The question is at which pressure the band gap of SnO2 (rutile) reaches 1.14 eV, within 0.03 eV. It is answered by PBE calculations in FLEUR. The calculations were done on structures that had previously been relaxed with PBEsol. Runs can be performed at the following settings only: 0, 4, 8 and 12 GPa.

A starting run at 0 GPa yields 0.95 eV. Too low a value was returned by the first run, made at an extreme setting. This left settings on a single side, of which 4 GPa was taken next. It gave 1.16 eV. This result is accepted, as it falls within the tolerance of the target. The search required two runs. An exact 1.14 eV would be expected at about 3.62 GPa, as interpolated between the runs.